Which of 11 crystals of four elements has a minimum direct gap of 1.015 eV, within 0.200 eV? To find out, we calculate the minimum direct gap with HSE06@PBE in GPAW for one candidate after another. All crystal structures were first relaxed with r2SCAN, and the calculations were then done on those structures. The following table lists the known mean atomic mass of each candidate.

```
candidate           mean atomic mass (u)
Mg3Zn2Cd3S8 (C2/m)                    50
CsKH2F4 (I422)                        31
Ba3SrMo4O16 (P1)                      47
Sr2AlSbO6 (Fm-3m)                     42
Hg2PbTe2Se (Imm2)                    157
NaZr2AlO6 (Pmm2)                      33
ZrHfPb2O6 (Fm-3m)                     78
ZnIn4CdO8 (F-43m)                     55
Sr2HfSiO6 (Fm-3m)                     48
Y2SiGeO7 (Cm)                         36
LaLuMgO4 (I4mm)                       57
```

The choice is guided by what earlier results show for crystals of four elements: where the mean atomic mass is higher, the minimum direct gap is mostly smaller. We start with CsKH2F4. Its minimum direct gap is 8.611 eV. The result lies above the target, so the search moves to a higher mean atomic mass. Hg2PbTe2Se, at 157 u, gives 0.939 eV. That matches the target of 1.015 eV, so this crystal is the one sought.